Among 12 point defects in crystals that contain silicon, the aim is to find one with a substitution energy of 1.59 eV, within 0.20 eV. The substitution energy is calculated with PBE in VASP, one candidate at a time.

The change in volume per atom of every candidate is known from earlier calculations. The following table collects these values.

```
candidate   crystal structure                      defect  change in volume (%)
Ti2MoSi6                 C222  Fe-doped, cell of 36 atoms                -1.104
Si                    diamond   P-doped, cell of 54 atoms                -0.478
Si3Ge3N8                 R-3m   S-doped, cell of 28 atoms                 5.101
ZrHf2TiSi4                 Pm  Bi-doped, cell of 32 atoms                 2.877
CoSi2                fluorite  Mn-doped, cell of 24 atoms                 1.040
YNi2Si2                I4/mmm  Ag-doped, cell of 25 atoms                 2.202
Co3NiSi8                 Pmmm  Cu-doped, cell of 24 atoms                 1.346
WSi2                   I4/mmm  Ta-doped, cell of 27 atoms                 0.799
Mg2SiSnN4                 I-4  Bi-doped, cell of 32 atoms                 4.014
CrSi2                  P6_422   P-doped, cell of 27 atoms                 0.044
WMoSi3Ge                 P4mm  Pb-doped, cell of 24 atoms                 3.251
NiRuSi4                P4/mmm  Ir-doped, cell of 24 atoms                 0.489
```

The choice among candidates rests on a trend seen earlier for point defects in crystals that contain silicon. There, a higher substitution energy mostly accompanies a larger change in volume per atom.

1. First, P-doped CrSi2 is examined. Its substitution energy is 0.84 eV.
2. The result is below the target. Moving to a larger change in volume per atom leads to Ta-doped WSi2, whose change in volume per atom is 0.799 %. The calculation gives -0.19 eV.
3. Contrary to the expected trend, Ta-doped WSi2 takes the value further from the target. This shows that the change in volume per atom is not the only factor. The search continues. Since the result is too low, a candidate with a larger change in volume per atom is chosen. Bi-doped ZrHf2TiSi4 has a change in volume per atom of 2.877 % and gives 3.42 eV.
4. A straight line through the last two results puts the target at a change in volume per atom of about 1.824 %. Of the remaining candidates, Ag-doped YNi2Si2 comes nearest, with 2.202 %. It gives 1.50 eV.

At 1.50 eV, the value for Ag-doped YNi2Si2 is close enough to 1.59 eV. The search is complete after four runs.